This search aims to identify, among 11 films that contain indium, one whose band gap equals 3.130 eV within 0.050 eV. The band gap of each candidate is computed individually with PBEsol in VASP 6.6.1. Values of the mean nearest-neighbour distance from earlier calculations are available for all candidates and are collected below.

| candidate | crystal structure | film | mean nearest-neighbour distance (Å) |
|---|---|---|---|
| In2Pt(111) | antifluorite | 7.3 Å | 2.749 |
| Sc2InN3(010) | Immm | 9.1 Å | 2.214 |
| Al2In2As3P(010) | Cm | 6.2 Å | 2.454 |
| InAs(001) | rock salt | 14.1 Å | 2.792 |
| LiInSn(110) | half-Heusler | 4.7 Å | 2.881 |
| In2SbP(110) | – | 8 Å, Sb at the surface | 2.573 |
| ScInSO(11-20) | – | 7 Å, O at the surface | 2.175 |
| In3Ru(001) | P4_2/mnm | 7.2 Å | 2.661 |
| In2PN(110) | – | 8 Å, N at the surface | 2.258 |
| TaInO4(010) | P2/c | 17.4 Å | 1.958 |
| InAuTe2(11-20) | P3m1 | 6.8 Å | 2.738 |

Earlier results for films that contain indium show that those with a larger mean nearest-neighbour distance mostly have a smaller band gap. This guides the choice of candidates.

For In3Ru(001), the first candidate, the result is 0.000 eV. Because the result lies below the target, the choice falls on a crystal with a smaller mean nearest-neighbour distance, namely TaInO4(010) (1.958 Å). The calculated value is 3.141 eV. With this result inside the tolerance, the search identifies this crystal as the one sought.